At which biaxial strain in the (001) plane does the density of Al2O3 (C2/m) come to 3.65 g/cm³, within 0.01 g/cm³? This is answered with PET-OMAD-S+D3(BJ) in UPET 0.3.1. Values can be obtained at 0, +1, +2 and +3 %, but not in between.

The first run, at +2 %, gives 3.54 g/cm³. So far the value is too low. It is known that stretching a crystal usually lowers its density. The search therefore moves to +1 %, which gives 3.60 g/cm³. A linear estimate from the last two runs puts the target near +0.2 %. The closest available setting is 0 %, which gives 3.65 g/cm³. This meets the target of 3.65 g/cm³ within the tolerance. The search is complete.